## A crystal with a set effective hole mass, chosen from crystals of space group Imma

One candidate at a time, PBEsol calculations in GPAW 26.7.0 give the effective hole mass of 11 crystals of space group Imma, with the aim of reaching 0.87 mₑ within 0.04 mₑ.

For each candidate, the band gap is already known from earlier calculations and is given below.

```
candidate	band gap (eV)
ZrSnS4	0.311
TiZnO3	1.885
BaZrSn2O7	2.341
ScAl2InN4	2.040
CdTiO3	1.983
ScAlO3	3.494
Si2Ge	0.368
Hf2SiN4	0.961
HfSnS4	0.334
BaZrSi2O7	2.119
LuAlO3	4.473
```

Earlier results for crystals of space group Imma show that those with a larger band gap mostly have a larger effective hole mass. This guides the choice of the next candidate. The search starts with TiZnO3, which gives an effective hole mass of 1.20 mₑ. With the value too high, a candidate with a smaller band gap follows. Si2Ge, whose band gap is 0.368 eV, gives 0.17 mₑ. The last two results, joined by a straight line, point to a band gap of about 1.399 eV. Running Hf2SiN4 (0.961 eV), the nearest remaining, gives 0.57 mₑ. Taken together, the results so far and the rule that guided the search place the band gap of the wanted crystal between 0.961 eV and 1.885 eV. None of the candidates still untried falls within that interval, so the search ends here after three runs. The closest result was that of Hf2SiN4, at 0.57 mₑ.